# Finding the biaxial strain in the (0001) plane at which ZrTiN2 (R-3m) reaches a target Fermi velocity

To answer at which biaxial strain in the (0001) plane the Fermi velocity of ZrTiN2 (R-3m) reaches 7.263 ×10⁵ m/s within 0.020 ×10⁵ m/s, runs with LAK in VASP are carried out. Prior to the calculations reported here, each structure was relaxed with LDA. Only the settings -1, 0, +1 and +2 % were available for the runs.

First, 0 % is tried, giving 7.188 ×10⁵ m/s. Since the value is too low and one run alone cannot show the direction, a second run follows at +2 %, giving 6.803 ×10⁵ m/s. The direction of the last step was wrong, and -1 %, on the opposite side, is tried next. The result is 7.262 ×10⁵ m/s. With this value inside the tolerance, the search is complete after three runs.